Which biaxial strain in the (11-20) plane gives Si7Sn (R3) a mean nearest-neighbour distance of 2.358 Å, to within 0.002 Å? PBEsol runs in VASP settle this. Runs are possible only at the following settings: -4.5, -3, -1.5 and 0 %.

Starting at 0 %, the result is 2.380 Å. −3 % is chosen next, because the value is too high and stretching a crystal usually moves its atoms apart. It gives 2.357 Å. That is within the tolerance. The search stops here, after two runs.